### Finding the thickness of a film with (11-20) faces that gives Mg2CdHgTe4 (P3m1) a chosen band gap

Using HSE06 in VASP, I searched for the thickness of a film with (11-20) faces at which Mg2CdHgTe4 (P3m1) has a band gap of 2.14 eV, with a tolerance of 0.04 eV. The calculations were limited to the settings 4.6, 6.9, 9.2 and 11.4 Å. Any answer therefore refers to one of these values rather than to a point in between.

The search began with a run at 9.2 Å, giving 2.36 eV.

The result is too high, and a second point is needed to know which way to go. At 4.6 Å the value is 3.00 eV.

The value moved away from the target, so 11.4 Å, on the opposite side, was tried next and gives 2.13 eV.

This is within the tolerance, so the search ended here.